## Density of V3Co (Pm-3n) as a function of biaxial strain in the (110) plane

For V3Co (Pm-3n), the biaxial strain in the (110) plane is sought at which the density equals 7.466 g/cm³, with a tolerance of 0.020 g/cm³. The values are obtained from calculations with HSE06 in the unnamed code. Only the settings -2, -1, 0, +1 and +2 % are accessible to calculation.

A first calculation is carried out at 0 % and returns 7.279 g/cm³. It is known that stretching a crystal usually lowers its density. As the value at this stage is too low, the search proceeds to -1 %, which gives 7.367 g/cm³.

The last two runs, joined by a straight line, indicate the target at roughly -2.1 %. The closest setting that can be used is -2 %, where the result is 7.456 g/cm³. This agrees with the target within the tolerance, so no further calculation is required.